# The effective electron mass of crystals that contain molybdenum: a screening for a target value

Among 9 crystals that contain molybdenum, the aim is to find one with an effective electron mass of 0.62 mₑ, within 0.07 mₑ. The effective electron mass is calculated with PBEsol in GPAW, one candidate at a time.

For each candidate, earlier calculations provide the band gap. They are summarised below.

\begin{tabular}{lrr}
\hline
candidate & structure & band gap (eV) \\
\hline
WMo2TeO12 & Cm & 0.8 \\
BaSrWMoO8 & I-4 & 3.9 \\
HfFe2MoSb2 & R3m & 0.4 \\
MgZnMo2O8 & P2 & 2.4 \\
SrMo2PbO8 & I-4 & 2.9 \\
Zn6WMoN8 & Pm & 2.2 \\
HfMoO5 & C2 & 1.9 \\
CaHfMoO6 & P312 & 2.6 \\
Mg2CrMoO8 & Amm2 & 2.6 \\
\hline
\end{tabular}

The choice among candidates rests on a trend seen earlier for crystals that contain molybdenum. There, a larger effective electron mass mostly accompanies a larger band gap. For the first candidate, BaSrWMoO8, the effective electron mass is 2.22 mₑ. The result is above the target. Moving to a smaller band gap leads to Zn6WMoN8, whose band gap is 2.2 eV. The calculation gives 1.45 mₑ. A linear estimate from the last two results places the target near a band gap of 0.4 eV. The closest remaining candidate is HfFe2MoSb2, at 0.4 eV. Its result is 0.42 mₑ. Drawing a straight line through the two latest results gives a band gap of roughly 0.7 eV. Among those left, WMo2TeO12 lies nearest, at 0.8 eV. It yields 0.70 mₑ. The search ends without a match. The results so far and the rule that guided the search put the band gap of the wanted crystal between 0.4 eV and 0.8 eV. None of the untried candidates falls in that range. The closest result was that of WMo2TeO12, at 0.70 mₑ.